Calculations with SevenNet-l3i5 in SevenNet determine the mean nearest-neighbour distance of 12 crystals of four elements, one at a time, until one comes to 2.5497 Å, within 0.0300 Å. Known values of the mean atomic mass for all candidates are given below.

```
candidate     structure  mean atomic mass (u)
La2AlFeO6        P4/mmm                  45.7
In3AgAs2Se2       P-4m2                  95.0
GaIn3As2P2          R3m                  78.2
LuYGe2O7             C2                  47.4
SrHfTi2O6           R32                  45.8
LuY2ScO6           P3m1                  49.4
SrZr2SnO6        P4/mmm                  48.5
Co2NiRuSi8          R3m                  41.9
SrGa2Ge2O8          P-3                  38.5
Sr2MnSnO6         P-3m1                  44.5
Cd4Ni2Te3Se3         Pm                  98.9
Ta2NbSi9C12        P31m                  35.5
```

The choice among crystals of four elements is guided by earlier results. Within crystals of four elements, a higher mean atomic mass mostly comes with a larger mean nearest-neighbour distance.

A first calculation for Co2NiRuSi8 yields 2.3083 Å.

This is too low, so a crystal with a higher mean atomic mass is next: LuY2ScO6, at 49.4 u. It gives 2.2261 Å.

With LuY2ScO6, the result moves the wrong way despite the rule of thumb, so the mean atomic mass does not explain everything. The search proceeds. With the value too low, the next candidate is GaIn3As2P2, with a higher mean atomic mass (78.2 u). It yields 2.5488 Å.

This is the crystal that was looked for, and the search ends.